## Finding the pressure that gives Sr2HfTiO6 (P4/mmm) the wanted lattice parameter a

This memo describes a search for the pressure at which Sr2HfTiO6 (P4/mmm) has a lattice parameter a of 4.048 Å, within 0.002 Å. Each run is a calculation with PET-OMat-S in UPET 0.3.1. The available settings are limited to 0, 1.5, 3, 4.5 and 6 GPa, and no runs are possible between or beyond them.

Starting at 0 GPa, the calculation gives 4.060 Å.

So far the result is too high. It is known that pressure usually shortens the lattice parameters, and this points to 3 GPa as the next setting. That run gives 4.036 Å.

A linear estimate from the last two runs puts the target at about 1.5 GPa. We run the nearest available setting, 1.5 GPa, and get 4.048 Å.

With this result inside the tolerance, the search for 4.048 Å is complete after three runs.

The runs discussed so far are summarized below, in the sequence in which they were performed.

```
pressure (GPa),a (Å)
0,4.060
3,4.036
1.5,4.048
```